**Matching a target transverse speed of sound within crystals that contain hafnium**

Which of 12 crystals that contain hafnium has a transverse speed of sound of 2.4 km/s, within 0.1 km/s? We calculate the transverse speed of sound one candidate at a time with PBEsol in GPAW.

The following table gives the known mean atomic mass for each candidate.

| candidate | structure | mean atomic mass (u) |
|---|---|---|
| HfO2 | fluorite | 70.2 |
| HfSiO4 | Cmmm | 45.1 |
| ZrHfTiSiO8 | Imm2 | 39.5 |
| HfGeO4 | I4_1/amd | 52.5 |
| ZrHfN2 | P4/mmm | 74.4 |
| HfSnS4 | I-4 | 70.9 |
| HfTiSe2S2 | C2 | 74.7 |
| HfGe2SnO8 | Cmm2 | 47.5 |
| ZrHfTiSiO8 | P2 | 39.5 |
| HfPdGe | half-Heusler | 119.2 |
| HfNiPb | half-Heusler | 148.1 |
| Mg2HfB6 | R-3m | 32.4 |

For crystals that contain hafnium, earlier results show that the transverse speed of sound mostly falls as the mean atomic mass rises, with a higher mean atomic mass giving a lower transverse speed of sound. This steers the search.

The search begins with HfO2. Its transverse speed of sound is 3.3 km/s.

We are above the target and move to a higher mean atomic mass: ZrHfN2, at 74.4 u, yields 4.0 km/s.

The result for ZrHfN2 moves away from the target, against the rule of thumb, so mean atomic mass does not decide everything. We continue the search. We are above the target and move to a higher mean atomic mass: HfPdGe, at 119.2 u, yields 2.4 km/s.

This crystal meets the criterion, and the search closes.